The goal is a crystal with an electronic permittivity of 7.932, within 0.100, from a pool of 8 crystals that contain tellurium. Calculations with PBEsol, run in the unnamed code, check the candidates one by one. Earlier calculations supply one number per candidate, the minimum direct gap:

<table>
<tr><th>candidate</th><th>minimum direct gap (eV)</th></tr>
<tr><td>Mg2Zn2CdTe5 (I-4m2)</td><td>1.34</td></tr>
<tr><td>LiTaCu2Te4 (P-42m)</td><td>1.41</td></tr>
<tr><td>MgCdTe2 (I-42d)</td><td>1.50</td></tr>
<tr><td>Mg4Te3Se (Pm)</td><td>2.00</td></tr>
<tr><td>Mg2TeS (P3m1)</td><td>1.54</td></tr>
<tr><td>Be4CdTe5 (I-4m2)</td><td>1.64</td></tr>
<tr><td>CdPbTe2 (Pmc2_1)</td><td>1.35</td></tr>
<tr><td>Li2Te (antifluorite)</td><td>3.14</td></tr>
</table>

Within crystals that contain tellurium, earlier results link a larger minimum direct gap to a lower electronic permittivity in most cases. That link steers the choice.

1. For Li2Te, the first candidate, the result is 5.069.
2. That is too low, so the next candidate should have a smaller minimum direct gap: Mg4Te3Se, at 2.00 eV. It gives 5.463.
3. The value falls short, which calls for a smaller minimum direct gap. Next comes CdPbTe2, with 1.35 eV, and it yields 9.694.
4. A straight-line estimate from the last two runs calls for a minimum direct gap of around 1.62 eV. Next comes Be4CdTe5, the nearest remaining candidate at 1.64 eV, which gives 7.881.

The answer is Be4CdTe5: its value of 7.881 meets the target, found after four runs.